### Search over strain along [1-100] under uniaxial stress for a target mean nearest-neighbour distance of SnSe2 (CdI2 type)

Task: find the strain along [1-100] under uniaxial stress at which SnSe2 (CdI2 type) has a mean nearest-neighbour distance of 2.6814 Å (tolerance 0.0010 Å). Calculations are run with LDA in CP2K. Only the settings -2.25, -1.5, -0.75 and 0 % are available for calculation.

The first run is made at 0 %. Result: 2.6998 Å.

Because stretching a crystal usually moves its atoms apart, and the value obtained so far is too high, the search was moved to -1.5 %. This run gave 2.6814 Å. The result lies within the tolerance of the target, so the search was ended after two runs.